Searching crystals of space group C2/m for a target Debye temperature

This search goes through 10 crystals of space group C2/m looking for a Debye temperature of 273.38 K within 20.00 K. The Debye temperature of each candidate comes from a separate PET-OMat-S calculation in UPET 0.3.1.

Each candidate's mean nearest-neighbour distance is known from previous calculations and is listed below.

| candidate | mean nearest-neighbour distance (Å) |
|---|---|
| Sc2Al3GaN6 | 2.08 |
| Ni3RuSi8 | 2.36 |
| Ti3VO8 | 1.96 |
| Ni3Sn2Sb2 | 2.58 |
| TiTaAl6 | 2.71 |
| Zr5Hf2N7 | 2.26 |
| Na2Cu2MoO6 | 2.01 |
| Y2ScAl2N5 | 2.10 |
| Zr5SnN6 | 2.26 |
| Ag2SnPbS4 | 2.72 |

Previous results for crystals of space group C2/m show Debye temperature mostly decreasing as mean nearest-neighbour distance increases, so the candidates are chosen with that in mind. To begin, we calculate Zr5SnN6 and obtain 499.88 K. Too high, so we pick a candidate with a larger mean nearest-neighbour distance. Ni3Sn2Sb2 has 2.58 Å and gives 271.72 K. This is the crystal we were looking for, and the search ends here.